The aim is to find the pressure at which AlGa2B3N6 (Amm2) has a band gap of 2.59 eV, within 0.01 eV. The band gap is calculated with r2SCAN+D3(BJ) in VASP. The geometries had been relaxed with PBE+D3(BJ) before the present calculations. Only the settings 0, 1.5, 3 and 6 GPa are accessible to the calculations.

Run 1 is made at 0 GPa. Result: 2.54 eV. Because the starting setting lies at the edge of the range and its result is too low, the remaining settings all lie on one side. Of these, 1.5 GPa is run next and yields 2.59 eV. The result matches 2.59 eV within the tolerance. The search ends here.